# The thickness of a film with (100) faces at which CaLi2GeO4 (I-42m) attains a prescribed mean nearest-neighbour distance

At which thickness of a film with (100) faces does CaLi2GeO4 (I-42m) reach a mean nearest-neighbour distance of 1.899 Å, within 0.001 Å? This is answered with MACE-MPA-0 calculations in MACE. Only the settings 5.1, 7.7, 10.3 and 12.8 Å are available for calculation.

The search starts at 10.3 Å, which gives 1.901 Å.

The result is above the target. A second run at 5.1 Å is needed to find the direction. It gives 1.893 Å.

The results at 5.1 Å and 10.3 Å bracket the target. A run at 7.7 Å, between them, gives 1.899 Å.

The target is met within the tolerance. The search ends with this run.